The question here is at which strain along [11-20] under uniaxial stress the volume per atom of WS2 (P6_3/mmc) reaches 17.296 Å³, within 0.020 Å³. We answer it with GFN1-xTB calculations in tblite. Only the following settings are available for runs: -1, 0, +1 and +2 %.

Our first setting is 0 %, which gives 17.074 Å³. We know that stretching a crystal usually gives it more volume. With the current value too low, the workflow steps to +1 % and obtains 17.192 Å³.

A straight line through the last two runs reaches the target at about +1.9 %. The nearest available setting is +2 %, which gives 17.298 Å³. Since the value is within the tolerance, the workflow stops at this point.